## Density of PdIr2 (I4/mmm) as a function of biaxial strain in the (001) plane

We look for the biaxial strain in the (001) plane at which PdIr2 (I4/mmm) has a density of 18.909 g/cm³. A deviation of up to 0.030 g/cm³ is accepted. Each run is a PBEsol calculation with VASP. Runs can be done at -1.6, -0.8, 0, +0.8 and +1.6 % and nowhere else. Any answer has to come from one of these settings.

The search begins at 0 %, with a result of 19.063 g/cm³. So far the result is too high. From physics, stretching a crystal usually lowers its density. The next setting is chosen on the side this points to. +1.6 % gives 18.789 g/cm³.

The last two runs suggest, by a straight line, a setting of about +0.90 %. The closest we can use is +0.8 %. It gives 18.926 g/cm³. The result falls within the tolerance. The search is done, with three runs in total.